Tuning the mean nearest-neighbour distance of AlAs (wurtzite) through the thickness of a film with (11-20) faces

The aim of this part of the work was to locate the thickness of a film with (11-20) faces for which the mean nearest-neighbour distance of AlAs (wurtzite) equals 2.4535 Å within a tolerance of 0.0020 Å. The calculations were carried out with PBE in VASP. Since runs are possible only at 4, 8.1, 12.1 and 16.2 Å, the answer is restricted to these values.

At 4 Å, the initial run gives 2.4194 Å. With the first run at the edge of the range giving too low a value, the search could continue in one direction only, and the run at 12.1 Å then gave 2.4549 Å. This is close enough to the target of 2.4535 Å to fall within the tolerance, which ended the search.